Which strain along [001] under uniaxial stress gives ZrN (rock salt) a mean nearest-neighbour distance of 2.30 Å, within 0.01 Å? Runs with PBE in Quantum ESPRESSO 7.5 settle it. Runs can be done only at -2.4, -1.6, -0.8 and 0 %.

At -0.8 %, the first result is 2.28 Å. The value so far is too low. Since stretching a crystal usually moves its atoms apart, the next setting is 0 %, which gives 2.30 Å. After two runs, the search ends at 0 % with 2.30 Å, which meets the target of 2.30 Å.